Finding the biaxial strain in the (001) plane that gives Sr2ZrRuO6 (I4/m) a desired volume per atom

At which biaxial strain in the (001) plane does the volume per atom of Sr2ZrRuO6 (I4/m) come to 13.15 Å³, within 0.02 Å³? We settle this by calculations with CHGNet 0.3.0 in the chgnet package. Calculations are available only at the following settings: -3, -2, -1 and 0 %.

Starting at -1 %, the result is 13.30 Å³. With the result too high, we can rely on a simple physical fact: stretching a crystal usually gives it more volume. The setting that this suggests next is -3 %, and it gives 12.99 Å³. Drawing a straight line through the two most recent results, the target lies at roughly -2.0 %. At the nearest setting, -2 %, the result is 13.14 Å³. The result lies within the tolerance of the target value, so no further runs are needed.